Screening crystals of two elements by density

The aim is to find, among 8 crystals of two elements, one whose density comes to 6.8 g/cm³, within 0.2 g/cm³. I ran PBEsol+rVV10 in VASP 6.6.1 for one candidate at a time.

For all candidates the mean atomic mass was known beforehand, as listed here.

```
candidate          mean atomic mass (u)
NiO (rock salt)                   37.35
GaF (zinc blende)                 44.36
SnO2 (rutile)                     50.24
YSb (rock salt)                  105.33
MoSe2 (P6_3/mmc)                  84.63
TaSe2 (CdI2 type)                112.96
TaS2 (CdI2 type)                  81.69
CaCl2 (rutile)                    36.99
```

Earlier results show that, among crystals of two elements, a higher mean atomic mass mostly goes with a higher density. This guided which candidate I tried next. I calculated TaS2 first. The result was 7.3 g/cm³. To bring the value down, I turned to a crystal with a lower mean atomic mass. That was SnO2, at 50.24 u, which gave 6.9 g/cm³. That is the crystal I was looking for: SnO2, with 6.9 g/cm³, found in two runs.